The aim of this numerical experiment is to find the pressure at which the Fermi velocity of Ag (fcc) reaches 14.91 ×10⁵ m/s, within 0.02 ×10⁵ m/s, using r2SCAN calculations in VASP. The setup permits computations at 0, 2.5, 5 and 7.5 GPa, and no further settings are included in the series.

At 0 GPa, the starting point of the search, the result is 14.68 ×10⁵ m/s. With the first run placed at the outermost setting and its result below the target, every remaining candidate lies on one side. The next step is 2.5 GPa, and it gives 14.81 ×10⁵ m/s. The linear estimate from the last two runs places the target at roughly 4.4 GPa, so the next run is made at 5 GPa, the nearest setting available. It gives 14.92 ×10⁵ m/s. With this value inside the tolerance, the search is complete after three runs.